Searching crystals that contain sulfur for a target density

We search 9 crystals that contain sulfur for a density of 5.8 g/cm³ within 0.1 g/cm³, running PBE in VASP 6.6.1 for one candidate after another.

The table below lists the known mean atomic mass for every candidate.

<table>
<tr><th>candidate</th><th>mean atomic mass (u)</th></tr>
<tr><td>ZrTaS3 (P4/mmm)</td><td>74</td></tr>
<tr><td>Sn2TeS (R-3m)</td><td>99</td></tr>
<tr><td>Ge3PS4 (P-43m)</td><td>47</td></tr>
<tr><td>CdHg3S4 (P3m1)</td><td>105</td></tr>
<tr><td>Sn2SeS3 (R-3m)</td><td>69</td></tr>
<tr><td>Hf2SnS3 (P6/mmm)</td><td>95</td></tr>
<tr><td>In2TeS (P-6m2)</td><td>97</td></tr>
<tr><td>Sc4SiS2 (P4/mmm)</td><td>39</td></tr>
<tr><td>SnS3 (I4_1/amd)</td><td>54</td></tr>
</table>

The choice of candidate follows a trend seen in earlier results for crystals that contain sulfur: a higher mean atomic mass mostly comes with a higher density.

We start with Sn2SeS3. Its density comes out as 4.4 g/cm³. That is too low, so a crystal with a higher mean atomic mass comes next: Hf2SnS3, with a mean atomic mass of 95 u. It gives 6.8 g/cm³. That is too high, so a crystal with a lower mean atomic mass comes next: ZrTaS3, with a mean atomic mass of 74 u. It gives 5.8 g/cm³. It is the crystal that was looked for, found after three runs.